# Tuning the volume per atom of Y6AlPbC2 (P4/mmm) through the biaxial strain in the (001) plane

At which biaxial strain in the (001) plane does the volume per atom of Y6AlPbC2 (P4/mmm) come to 21.302 Å³, within 0.050 Å³? Calculations with LDA in GPAW 26.7.0 answer this. At present, the runs are limited to -3, -2, -1 and 0 %.

Starting at 0 % gives a value of 22.056 Å³. So far the result is too high, and stretching a crystal usually gives it more volume. This points to -1 % as the next setting. It gives 21.693 Å³. A linear estimate from the previous two runs gives about -2.1 %. Next comes -2 %, the nearest available setting, with 21.335 Å³. That result is close enough to 21.302 Å³, and the search stops after three runs.

For reference, the runs described above appear in the following table in the sequence in which they were performed.

```
strain (%)  volume per atom (Å³)
0                         22.056
-1                        21.693
-2                        21.335
```